At which strain along [1-100] under uniaxial stress does the volume per atom of WMoN2 (P-3m1) reach 10.04 Å³, to within 0.01 Å³? Calculations with PBEsol in VASP answer this. No setting other than -1.5, 0, +1.5 and +3 % can be run.

First run at 0 %: the result is 9.89 Å³. +3 % is tried next because the value so far is too low and stretching a crystal usually gives it more volume. The result is 10.04 Å³. That is within the tolerance, so the search ends here.